The aim is to find which of 14 crystals of space group P4mm has a c-axis Drude plasma energy of 6.11 eV within 0.10 eV. Calculations with r2SCAN in the unnamed plane-wave code treat the candidates one after the other.

Earlier calculations give the following values of Fermi velocity for the candidates.

| candidate | mean Fermi velocity (×10⁵ m/s) |
|---|---|
| NbAlRhW | 3.10 |
| TiWGe2 | 5.23 |
| TiTaAlW | 2.99 |
| NiCu2Ag | 5.46 |
| PtRhIr2 | 5.08 |
| NbAlRhMo | 2.88 |
| TaAlCoCu | 3.79 |
| TaCuW2 | 3.84 |
| AlRhRuW | 5.36 |
| TaAlCoIr | 4.91 |
| TiCuPtW | 2.24 |
| Cu2PtRh | 2.96 |
| TiCuRuW | 4.10 |
| NiRuSi2 | 2.74 |

For crystals of space group P4mm, a higher Fermi velocity mostly goes with a higher c-axis Drude plasma energy in earlier results. We use this trend to choose the next candidate. TiTaAlW comes first, with a calculated c-axis Drude plasma energy of 2.81 eV. The value falls short of the target. We therefore choose NiCu2Ag, whose Fermi velocity is higher at 5.46 ×10⁵ m/s, and obtain 6.04 eV. The value matches the target of 6.11 eV within the tolerance, so this crystal ends the search after two runs.